**Matching a target bulk modulus within a set of crystals that contain niobium**

Objective: one of 12 crystals that contain niobium with a bulk modulus of 248 GPa, to within 6 GPa. Method: SevenNet-l3i5 in SevenNet 0.13.0, one candidate per run.

From earlier calculations, the candidates have the following volumes per atom:

| candidate | volume per atom (Å³) |
|---|---|
| Ti3NbCN3 (P4mm) | 10.141 |
| TiNbSi4 (F222) | 14.497 |
| NbRuO4 (Cmmm) | 11.499 |
| TaNb2C3 (I4/mmm) | 11.372 |
| K2TaNbS6 (P4/mmm) | 23.088 |
| HfNbN2 (P-6m2) | 11.405 |
| NaNb2BiO6 (Fm-3m) | 13.336 |
| TaNbAg2O6 (Fm-3m) | 12.901 |
| Nb6InSn (P-4m2) | 19.019 |
| ZrNbCN (P3m1) | 11.949 |
| Ba3Nb2SnO9 (Cmmm) | 14.572 |
| TiNbO4 (Pmn2_1) | 11.483 |

The selection is guided by earlier results for crystals that contain niobium: in these, the bulk modulus mostly falls as the volume per atom rises.

1. The search starts with TiNbSi4: 160 GPa.
2. The result is too low. Next is a crystal with a smaller volume per atom: Ti3NbCN3, with 10.141 Å³. It gives 294 GPa.
3. A linear estimate in volume per atom gives about 11.636 Å³. The best match left is NbRuO4 (11.499 Å³), with 239 GPa.
4. Linear estimate: volume per atom of about 11.277 Å³. Among the remaining candidates, TaNb2C3 (11.372 Å³) is nearest and yields 307 GPa.
5. The next candidate, TiNbO4, has a larger volume per atom of 11.483 Å³, chosen because the last result was too high. Its result is 205 GPa.
6. The last value lies below the target. Moving to a smaller volume per atom, HfNbN2 (11.405 Å³) is calculated, and 249 GPa is obtained.

This crystal meets the criterion. The search ends after six runs.